**Screening crystals of space group I4/mmm for a given elastic constant C11**

Among 10 crystals of space group I4/mmm, one is sought whose elastic constant C11 equals 188.86 GPa to within 10.00 GPa. Calculations with WC in SIESTA 5.4.2 are made for a single candidate at a time. Earlier calculations give the following values of volume per atom for the candidates.

| candidate | volume per atom (Å³) |
|---|---|
| WSi2 | 13.48 |
| BaAg2Se2 | 24.37 |
| BaLi2Se2 | 22.73 |
| Mg3Pb2As2O2 | 18.64 |
| In | 26.23 |
| BaAu2Se2 | 24.05 |
| Y2AuO4 | 13.41 |
| NbSi2 | 14.59 |
| Zr2N2O | 17.69 |
| BaCu2Se2 | 21.16 |

Earlier results for crystals of space group I4/mmm show that those with a larger volume per atom mostly have a lower elastic constant C11, and this guides the choice of candidates.

1. A first calculation, for WSi2, returns 431.78 GPa.
2. With the value above the target, a candidate with a larger volume per atom is needed, and BaLi2Se2 (22.73 Å³) gives 91.56 GPa.
3. A straight line through the two most recent results gives an estimated volume per atom of 20.08 Å³ for the target. BaCu2Se2, whose volume per atom of 21.16 Å³ is the nearest available, gives 115.66 GPa.
4. Drawing a straight line through the two latest results gives a volume per atom of about 16.39 Å³. Zr2N2O, with 17.69 Å³, is the nearest of those remaining and gives 187.79 GPa.

This meets the target of 188.86 GPa to within tolerance, and the search among the crystals ends.